For KNaZn2F6 (Fm-3m), I'm looking for the strain along [001] under uniaxial stress that gives a density of 3.769 g/cm³ ± 0.006 g/cm³, using PW91 in SIESTA. Calculations were possible at -3, -1.5, 0, +1.5 and +3 %, and at no other settings.

At −1.5 % the result is 3.796 g/cm³. The value so far is too high. Since stretching a crystal usually lowers its density, the next run goes to +1.5 %, which gives 3.740 g/cm³. A linear estimate gives about −0.1 %. The closest available setting is 0 %, with 3.765 g/cm³. Good enough. The search ends here, after three runs in total.